Goal: find the pressure at which the density of MgSiO3 (R-3) reaches 3.88 g/cm³, within 0.01 g/cm³. Calculations with PBEsol in VASP are used to answer this. Available settings for the runs: 0, 3, 6, 9 and 12 GPa, and no others.

At 12 GPa, the first calculation returns 3.98 g/cm³. With the value too high and the fact that pressure raises the density, 9 GPa is the next setting to run. It yields 3.93 g/cm³.

Fitting a straight line to the last pair of runs points to about 6.0 GPa. At 6 GPa, the nearest setting on offer, the result is 3.88 g/cm³. Close enough to 3.88 g/cm³. Done after three runs.